# Electronic permittivity of Al2GaAs2P (P3m1) as a function of pressure

Task: find the pressure at which Al2GaAs2P (P3m1) has an electronic permittivity of 9.96 (tolerance 0.02). Method: PBEsol, in VASP 6.6.1. The admissible settings are 0, 1.5, 3, 4.5 and 6 GPa, and no others.

Run 1 (0 GPa): 10.22.

Since the first run already sat at an end of the range and came out too high, every remaining candidate lies on one side of it. Next: 3 GPa. Result: 9.95. The target is 9.96, and this result is within the tolerance. Total: two runs.